Aim: find the biaxial strain in the (110) plane at which CaO (rock salt) has a density of 3.48 g/cm³ (tolerance 0.01 g/cm³). Method: MACE-MPA-0, run in MACE. Possible settings for the runs: -3.6, -2.4, -1.2 and 0 % only.

First run at -2.4 %: 3.42 g/cm³. As the value is too low and stretching a crystal usually lowers its density, the search moves to -3.6 %. This gives 3.48 g/cm³. That meets the target of 3.48 g/cm³ within tolerance. No further runs needed.